Among 10 crystals of the NiAs type, a crystal with a Fermi velocity of 2.6 ×10⁵ m/s, within 0.2 ×10⁵ m/s, was sought. The Fermi velocity was calculated for one candidate at a time with MS2 in VASP. The calculations used crystal structures that had been relaxed with PBE.

The candidates and their known values of mean atomic mass are given in the table below.

\begin{tabular}{lr}
\hline
candidate & mean atomic mass (u) \\
\hline
MnSe & 66.95 \\
PtGe & 133.86 \\
VP & 40.96 \\
MnS & 43.50 \\
AuSn & 157.84 \\
MnTe & 91.27 \\
CdTe & 120.00 \\
VS & 41.50 \\
VSe & 64.96 \\
TiS & 39.96 \\
\hline
\end{tabular}

Earlier results for crystals of the NiAs type show that those with a higher mean atomic mass mostly have a higher Fermi velocity. This trend guided the choice of candidates.

Starting with AuSn, the Fermi velocity comes out as 11.3 ×10⁵ m/s. This is above the target, so a crystal with a lower mean atomic mass was chosen next: TiS, whose mean atomic mass is 39.96 u. It gives 2.7 ×10⁵ m/s. This crystal is the one sought, and the search ends after two runs.